For K (bcc), we look for the pressure at which the density comes to 1.15 g/cm³, within 0.05 g/cm³. Each run is a calculation with PBE in the unnamed code. Calculations are available only at the following settings: 0, 0.3, 0.7, 1.5, 3, 5, 7.5 and 10 GPa.

At 0 GPa, the first calculation gives 0.88 g/cm³.

The value so far is too low. Since pressure raises the density, the next setting should lie on the side this indicates, so we try 1.5 GPa. It gives 1.14 g/cm³.

This is within the tolerance of the target, so the search ends here.